## Which of the crystals that contain aluminium meets the longitudinal speed of sound requirement

Goal: pick, from 12 crystals that contain aluminium, a crystal with a longitudinal speed of sound of 6.770 km/s within 0.100 km/s. The longitudinal speed of sound comes from r2SCAN runs in VASP, one candidate at a time.

Earlier calculations supply the volume per atom for every candidate. The table collects these values.

| candidate | volume per atom (Å³) |
|---|---|
| AlB2As3 (P3m1) | 16.64 |
| Al2Cu (I4/mcm) | 14.38 |
| NbAl6Mo (Cmmm) | 15.27 |
| Al2Ru (antifluorite) | 16.43 |
| AlGaBi2 (P3m1) | 32.41 |
| NbAl6W (Cmmm) | 15.24 |
| AlNi (Pmmn) | 11.86 |
| NbAl5Ni2 (I4/mmm) | 13.76 |
| AlIn4Sb5 (I-4m2) | 34.01 |
| GaAl3As4 (P-43m) | 22.84 |
| AlIn3Sb2P2 (Amm2) | 28.72 |
| Al4AsP3 (P-43m) | 21.05 |

Earlier results for crystals that contain aluminium show that a larger volume per atom mostly goes with a lower longitudinal speed of sound. This guides the choice of the next candidate.

We start with NbAl5Ni2, which gives 7.331 km/s.

Too high. The next choice is AlB2As3, with a larger volume per atom of 16.64 Å³, and it returns 6.848 km/s.

This crystal satisfies the target of 6.770 km/s within the tolerance, and the search closes after two runs.